Using the unnamed code with PBEsol, we search for the strain along [001] under uniaxial stress at which ThGa4Co (Cmcm) reaches a density of 9.230 g/cm³, within 0.007 g/cm³. Calculations are available only at the following settings: -4.5, -3, -1.5 and 0 %.

The search begins at -4.5 %, where the result is 9.274 g/cm³.
The value so far is too high. Since stretching a crystal usually lowers its density, the next setting should lie on the side this indicates, so we try -3 %. It gives 9.227 g/cm³.
That is close enough to 9.230 g/cm³, and the search stops after two runs.